# Selecting from crystals that contain lead by maximum zone-centre phonon frequency without LO shift

Target maximum zone-centre phonon frequency without LO shift 279.94 cm⁻¹, tolerance 10.00 cm⁻¹, among 9 crystals that contain lead. Calculations one candidate at a time, MACE-MPA-0 in MACE 0.3.16.

Known bulk modulus per candidate, taken from previous calculations:

| candidate | structure | bulk modulus (GPa) |
|---|---|---|
| ZnBePb2As4 | I-42m | 59.00 |
| MgPbS2 | R-3m | 59.62 |
| CuPbO2 | P4/mmm | 103.44 |
| Si4GePbN8 | Pm | 141.47 |
| RuSnPb2O6 | C2/m | 135.79 |
| MgHgPb2As4 | I-4 | 43.57 |
| GePb6C5 | P31m | 69.22 |
| MgSnPbS3 | P3m1 | 55.86 |
| InPbS2 | P4/mmm | 54.27 |

The choice of candidate relies on earlier results for crystals that contain lead, in which a higher bulk modulus mostly came with a higher maximum zone-centre phonon frequency without LO shift.

Starting with Si4GePbN8, the maximum zone-centre phonon frequency without LO shift comes out as 910.54 cm⁻¹. A lower bulk modulus should lower the result. Candidate MgHgPb2As4 (43.57 GPa) gives 283.78 cm⁻¹. That matches the target within tolerance. The search ends with this crystal.